Finding the biaxial strain in the (010) plane that gives Ir3Te5Se (Cm) the wanted in-plane stress

So here's the problem: for Ir3Te5Se (Cm), what biaxial strain in the (010) plane gives an in-plane stress of 2.64 GPa, to within 0.30 GPa? We'll work it out with PBE calculations in VASP. We can only run the calculation at a fixed set of settings, namely -1.6, -0.8, +0.8 and +1.6 %.

At +0.8 %, the first calculation comes out at 1.38 GPa.

The value so far is too low. We know that more stretching needs more tensile stress, so the next setting should lie on the side that corrects this. That points to +1.6 %, which gives 2.66 GPa.

This is close enough to the target of 2.64 GPa, and we can stop.